We want the share of Zr replaced by Al at which ZrB2 (P6/mmm) has a density of 5.15 g/cm³, to within 0.10 g/cm³. The runs below use r2SCAN in VASP. Only the settings 0, 33.3, 66.7 and 100 % can be used here, so any value in between has to be judged from these runs.

At 100 %, the result is 3.19 g/cm³. Starting from an extreme setting, the first result was too low. Settings on that side are exhausted by definition, so we move inward to 66.7 %. The result there is 4.17 g/cm³. From a linear estimate through the last two points, the target should be reached at roughly 33 %. Running at the nearest setting, 33.3 %, gives 5.16 g/cm³. That meets the target within the tolerance, which ends the search after three runs.